### Finding the strain along [100] under uniaxial stress at which MnCrB8 (C2/m) reaches a target volume per atom

Question: at which strain along [100] under uniaxial stress does the volume per atom of MnCrB8 (C2/m) reach 7.425 Å³, within 0.007 Å³? Calculations with PBE in VASP answer it. Runs are possible only at -1.2, 0, +1.2 and +2.4 %.

We start at 0 % and get 7.380 Å³. The current result is too low. It is known that stretching a crystal usually gives it more volume. This points to +1.2 %, which gives 7.430 Å³. The run at +1.2 % gives 7.430 Å³, close enough to 7.425 Å³. That ends the search after two runs. To reach 7.425 Å³ exactly, interpolation suggests a setting of about +1.08 %.